### Searching crystals that contain aluminium for a target bulk modulus

Which of 12 crystals that contain aluminium has a bulk modulus of 44.19 GPa, within 6.00 GPa? The bulk modulus is calculated with SevenNet-l3i5 in SevenNet 0.13.0, one candidate at a time. Known volumes per atom of the candidates, from earlier calculations:

```
candidate,volume per atom (Å³)
Al7Co4Rh (Pmmm),15.0
Al4PN3 (Pm),12.5
Al4SbAs2P (P3m1),24.4
Al3NiPtIr (P4mm),13.6
Al2GaInSb2AsP (Cm),27.4
Al4CuRu (I422),15.6
AlBBiAs (P3m1),22.7
Sc4Al2GaInN8 (Cmmm),10.8
AlNi2Cu3AgSn (Pmm2),13.8
AlGaIn2Te3Se (Immm),27.9
Al2GaInTe3Se (Immm),25.7
AlGa2P3 (Imm2),20.8
```

For crystals that contain aluminium, earlier results link a larger volume per atom mostly to a lower bulk modulus. The next candidate is picked accordingly.

1. The first candidate is Al4SbAs2P, with a bulk modulus of 62.42 GPa.
2. The result is too high. Al2GaInTe3Se, with the larger volume per atom of 25.7 Å³, follows and gives 41.32 GPa.

So this crystal is the one sought.